Target volume per atom in crystals that contain silicon

Using GFN1-xTB in tblite 0.8.0, the volume per atom is calculated for candidates from 12 crystals that contain silicon in turn until one lies within 0.600 Å³ of 12.732 Å³.

The candidates and their known mean atomic mass are as follows.

```
candidate   structure  mean atomic mass (u)
SiGe9            Imm2                 68.18
Si3PbC4            Cm                 42.44
Si2Ge3Sn2C       Amm2                 65.44
SiC          P6_3/mmc                 20.05
Si3N4           I-43d                 20.04
Si2PbN4            Cc                 45.63
Si5PbC6            Cm                 34.97
SiSn7            P3m1                107.38
SiGe2C            R3m                 46.34
Si6SnC7         I-4m2                 26.52
Si4GeSn3          R3m                 67.64
TaSi5Ge6         Pmm2                 63.10
```

The choice is guided by earlier results for crystals that contain silicon: a larger volume per atom is mostly found where the mean atomic mass is higher. SiGe9 is calculated first and gives 24.115 Å³. The value exceeds the target, so the search moves to a lower mean atomic mass. Si5PbC6, at 34.97 u, gives 12.078 Å³. Joining the two most recent results by a straight line indicates a mean atomic mass of about 36.77 u. Among those left, Si3PbC4 (42.44 u) lies nearest and gives 12.543 Å³. This crystal meets the target, which ends the search.